For Sb4P3I3 (Pm), we look for the pressure at which the volume per atom equals 26.59 Å³ to within 0.10 Å³. Each run uses WC in SIESTA. Runs are possible only at 0, 1, 2, 3 and 4 GPa, so the answer is limited to these settings.

A first run at 3 GPa yields 26.91 Å³. The current result is too high, and pressure lowers the volume per atom. The search accordingly continues with 4 GPa and obtains 26.38 Å³. No setting meets the tolerance. The target of 26.59 Å³ lies between the results for 3 GPa and 4 GPa, which are neighbouring settings, but neither is close enough. The nearer one is 4 GPa, with 26.38 Å³. A straight line between the two results reaches the target at about 3.6 GPa.